At which strain along [001] under uniaxial stress does the density of Cs2Au2I3Cl3 (Fmm2) come to 4.892 g/cm³? The answer is found by calculations with PBE in Quantum ESPRESSO 7.5. A deviation of up to 0.005 g/cm³ is accepted. The available settings are limited to -1.2, 0, +1.2 and +2.4 %.

At 0 %, the first run gives 4.857 g/cm³. The value so far is too low. Since stretching a crystal usually lowers its density, the next setting is taken from the side this points to. That setting is -1.2 %. It gives 4.889 g/cm³. This value, 4.889 g/cm³ at -1.2 %, lies within the tolerance. The search is complete after two runs.